Target: a defect formation energy of 2.007 eV, within 0.100 eV, from a pool of 11 titanium vacancies. Each run covers one candidate, using PBEsol in the unnamed plane-wave code. From earlier calculations, the outward shift of the neighbours of every candidate is already known:

| candidate | crystal structure | defect | mean outward shift of neighbours (Å) |
|---|---|---|---|
| ZrTi2Pb3O9 | Cm | Ti vacancy (6-fold site), cell of 29 atoms | 0.220 |
| TiSi | Pnma | Ti vacancy, cell of 31 atoms | -0.095 |
| TiNbCN | C2/m | Ti vacancy, cell of 31 atoms | 0.068 |
| HfTi2CN2 | I4/mmm | Ti vacancy, cell of 29 atoms | 0.113 |
| Ti5Ga4 | P6_3/mcm | Ti vacancy (14-fold site), cell of 35 atoms | -0.013 |
| HfTiN | Cmmm | Ti vacancy, cell of 23 atoms | 0.030 |
| HfTiGa4 | I-4m2 | Ti vacancy, cell of 23 atoms | -0.053 |
| Ti6AlInC2 | P4/mmm | Ti vacancy (site 3 of 3), cell of 29 atoms | -0.062 |
| Zr2Ti3N5 | R-3m | Ti vacancy (site 1 of 2), cell of 39 atoms | 0.086 |
| Ti3WSi8 | Amm2 | Ti vacancy (site 2 of 2), cell of 35 atoms | -0.104 |
| TiNbAl2Ru4 | R-3m | Ti vacancy, cell of 31 atoms | -0.030 |

Guiding the search is a trend seen earlier in titanium vacancies, whose members with a larger outward shift of the neighbours mostly show a higher defect formation energy.

For the Ti vacancy in Ti6AlInC2, the first candidate, the result is 3.339 eV. The value lies above the target. Next is the Ti vacancy in Ti3WSi8, whose outward shift of the neighbours of -0.104 Å is smaller, and it gives 2.046 eV. This crystal is the one sought, so the search ends after two runs.